For CdCl2 (R-3m), the number of layers that brings the minimum direct gap to 4.373 eV within 0.020 eV was sought through calculations with r2SCAN+D3(BJ) in GPAW. The settings available for the runs are limited to 1, 2, 3 and 5 layers.

At 5 layers, the first calculation yielded 4.314 eV.
Since the first run, at the outermost setting, gave too low a value, only one direction was left open. Accordingly, 2 layers was examined next, and 4.470 eV was obtained.
Since the target falls between the values obtained at 2 layers and 5 layers, the next run was placed at 3 layers, giving 4.382 eV.
With this, the target was reached to within the tolerance after three runs in total.